The search looks for the biaxial strain in the (001) plane that brings the mean nearest-neighbour distance of ThAu (Cmcm) to 3.0551 Å within 0.0009 Å, using MACE-MPA-0 calculations in MACE 0.3.16. The available settings are 0, +0.5, +1 and +1.5 %. Runs at other settings are not possible.

Starting at 0 %, the result is 3.0669 Å. Result of the first run, at the edge of the range: too high. The search therefore moves to the only side left and runs +0.5 %, obtaining 3.0614 Å. From a straight line through the last two results, the target lies near +1.07 %. At +1 %, the closest available setting, the result is 3.0552 Å. That is close enough to 3.0551 Å, and no further runs are made.